A search is made among 10 crystals that contain aluminium for a band gap of 1.389 eV, within 0.060 eV. One candidate at a time is calculated, with PBE in Quantum ESPRESSO 7.5. Values of mean nearest-neighbour distance from earlier calculations are given for each candidate in the table below.

| candidate | structure | mean nearest-neighbour distance (Å) |
|---|---|---|
| Al3GaAs2P2 | Pmm2 | 2.4176 |
| Ti2Al3PtRu4 | R3m | 2.5913 |
| Sc4AlInN6 | Cmmm | 2.1784 |
| Sc2Al | P6_3/mmc | 2.9097 |
| AlGa3Sb2P2 | Amm2 | 2.4899 |
| La2AlPtSi2 | Imm2 | 2.7089 |
| Cs3NbAl2B3 | P-62m | 2.7171 |
| TiTa2NbAl12 | Pmmm | 2.7194 |
| Al2Os | I4/mmm | 2.6246 |
| AlPO4 | P3_221 | 1.5782 |

The choice was guided by earlier results for crystals that contain aluminium: where the mean nearest-neighbour distance is larger, the band gap is mostly smaller.

1. The search starts with AlPO4, for which a band gap of 5.602 eV is obtained.
2. Too high. Next comes AlGa3Sb2P2, whose mean nearest-neighbour distance is larger (2.4899 Å). Result: 0.146 eV.
3. From a straight line through the two latest results, a mean nearest-neighbour distance of about 2.2822 Å is expected to meet the target. Sc4AlInN6, with 2.1784 Å, is nearest among the remaining ones. Result: 0.481 eV.

The search is closed with no result. The results and the guiding rule place the mean nearest-neighbour distance of the wanted crystal between 1.5782 Å and 2.1784 Å. None of the candidates not yet tried has a mean nearest-neighbour distance in that range. The closest was Sc4AlInN6, with 0.481 eV.